Among 10 crystals of space group I-4, which one has a band gap of 4.9 eV, within 0.2 eV? To answer this, we calculate the band gap with HSE06@PBE in GPAW, one candidate after another. The geometries were not relaxed with the same method. They had been relaxed with r2SCAN in advance.

The table gives the mean atomic mass of each candidate. These values are known in advance.

\begin{tabular}{lr}
\hline
candidate & mean atomic mass (u) \\
\hline
Sr2WTeO8 & 51 \\
LaHf2TaO8 & 67 \\
BPO4 & 18 \\
Ga2HgTe4 & 121 \\
Be4HgTe5 & 87 \\
MgZn4S5 & 45 \\
AlPO4 & 20 \\
HfSi2SnO8 & 40 \\
LuHf2TaO8 & 70 \\
AlGaAg2Te4 & 103 \\
\hline
\end{tabular}

Among crystals of space group I-4, a higher mean atomic mass mostly goes with a smaller band gap. We use this to guide the search.

We begin with AlPO4. The result is 7.7 eV. The value is too high. A higher mean atomic mass is called for, so Sr2WTeO8 comes next (51 u). The result is 4.9 eV. With this result the target is met. The search ends here.